The goal is a c-axis product of resistivity and mean free path of 7.7 ×10⁻¹⁶ Ω m², within 0.1 ×10⁻¹⁶ Ω m², among 9 elemental crystals. Each candidate is calculated in turn, using WC in SIESTA. Known values of the volume per atom, taken from earlier calculations, are given for all candidates in the table.

| candidate | structure | volume per atom (Å³) |
|---|---|---|
| Ag | hcp | 16.9 |
| Mg | hcp | 22.5 |
| Zn | hcp | 13.5 |
| In | I4/mmm | 26.2 |
| Al | hcp | 16.3 |
| Na | bcc | 36.4 |
| Cd | hcp | 20.5 |
| Li | bcc | 20.1 |
| Sn | I4_1/amd | 27.5 |

The choice is guided by earlier results for elemental crystals: where the volume per atom is larger, the c-axis product of resistivity and mean free path is mostly larger as well.

For Zn, the first candidate, the result is 6.8 ×10⁻¹⁶ Ω m². Since the result falls short, the next pick has a larger volume per atom: Al at 16.3 Å³, yielding 4.4 ×10⁻¹⁶ Ω m². This run on Al went the wrong way, showing that volume per atom is not the only factor. We continue the search. Since the result falls short, the next pick has a larger volume per atom: In at 26.2 Å³, yielding 7.7 ×10⁻¹⁶ Ω m². Here the search ends, since this is the crystal that was looked for.